The question addressed here is at which pressure the density of Co2NiIr (P4/mmm) reaches 13.45 g/cm³, within 0.04 g/cm³. It is answered by MACE-MPA-0 calculations in MACE. The set of settings at which runs are possible is limited to 0, 4, 8, 12 and 16 GPa.

The first run, at 4 GPa, gives 12.89 g/cm³. The current value is too low. It is known that pressure raises the density. The search therefore moves to 8 GPa, which yields 13.09 g/cm³. A straight line through the last two runs reaches the target at about 15.2 GPa. The nearest available setting, 16 GPa, gives 13.44 g/cm³. With this result inside the tolerance, the search ends.